**Screening crystals that contain calcium for a prescribed bulk modulus**

We search 12 crystals that contain calcium for a bulk modulus of 170.85 GPa, allowing a tolerance of 5.00 GPa. Each candidate is treated individually with SevenNet at the SevenNet-0 level.

The formation energy of each candidate, known from earlier calculations, is listed below.

| candidate | structure | formation energy (eV/atom) |
|---|---|---|
| BaCaZr2O6 | Fm-3m | −3.18 |
| SrCaTi2O6 | P4/mmm | −3.15 |
| CaYAsS | P4/mmm | −1.77 |
| CaYSbS | P4/mmm | −1.51 |
| SrCa4O5 | C2/m | −2.93 |
| CaMg3Te8 | R-3 | −0.68 |
| CaYPS | P4/mmm | −1.81 |
| Ca3SnSe | Pm-3m | −0.93 |
| CaYbMg4Bi4 | C2/m | −0.53 |
| SrCa6Si | P4/mmm | −0.04 |
| Ca2Al3As3 | P4mm | −0.46 |
| CaLaBi | I4/mmm | −0.74 |

For crystals that contain calcium, prior data suggest that the formation energy and the bulk modulus move in opposite directions: a higher formation energy mostly coincides with a lower bulk modulus. This relation is used to guide the search.

For the first candidate, Ca2Al3As3, the calculation yields 51.16 GPa. With the result too low, SrCaTi2O6 is selected for its lower formation energy (−3.15 eV/atom). Its calculated value is 171.50 GPa. Its result meets the target of 170.85 GPa, so this is the crystal that was looked for.